Which of 16 crystals that contain tin has a formation energy of -1.707 eV/atom, within 0.100 eV/atom, is determined by calculating the formation energy for one candidate at a time with PBEsol in VASP 6.6.1.

The mean atomic mass is already known for each candidate and is listed below.

<table>
<tr><th>candidate</th><th>structure</th><th>mean atomic mass (u)</th></tr>
<tr><td>Sc2AgSnN4</td><td>P-6m2</td><td>46.6</td></tr>
<tr><td>CaSnBN</td><td>P4/nmm</td><td>45.9</td></tr>
<tr><td>Mg4ZnSnO6</td><td>P-3m1</td><td>31.4</td></tr>
<tr><td>CuSnO3</td><td>Pca2_1</td><td>46.1</td></tr>
<tr><td>ZnSn2Te3</td><td>P-3m1</td><td>114.3</td></tr>
<tr><td>Cu2Au3Sn</td><td>P1</td><td>139.5</td></tr>
<tr><td>HfSnO4</td><td>R-3m</td><td>60.2</td></tr>
<tr><td>Sr2SnPbO6</td><td>P4mm</td><td>59.7</td></tr>
<tr><td>CuAuSn2</td><td>R3</td><td>124.5</td></tr>
<tr><td>Tl2SnF6</td><td>Fm-3m</td><td>71.3</td></tr>
<tr><td>In2CuAuSn4</td><td>P-3m1</td><td>120.6</td></tr>
<tr><td>Al2CuSn</td><td>P4mm</td><td>59.1</td></tr>
<tr><td>HfSiGeSnO8</td><td>Imm2</td><td>43.8</td></tr>
<tr><td>Sn4PbS5</td><td>I4/mmm</td><td>84.2</td></tr>
<tr><td>ZrHfTiSnO8</td><td>C222</td><td>47.0</td></tr>
<tr><td>Na2ZnSnO4</td><td>C2/m</td><td>36.8</td></tr>
</table>

The choice is guided by earlier results for crystals that contain tin, in which a higher mean atomic mass mostly came with a higher formation energy. A value of -1.190 eV/atom is calculated for the first candidate, CuSnO3. With the result too high, Mg4ZnSnO6 is calculated next, as its mean atomic mass of 31.4 u is lower. The value obtained is -2.204 eV/atom. From a straight line through the two most recent points, a mean atomic mass of about 38.6 u is expected to meet the target. Among those left, Na2ZnSnO4 (36.8 u) is nearest, and its result is -1.707 eV/atom. The target of -1.707 eV/atom is met, so this is the crystal that was looked for.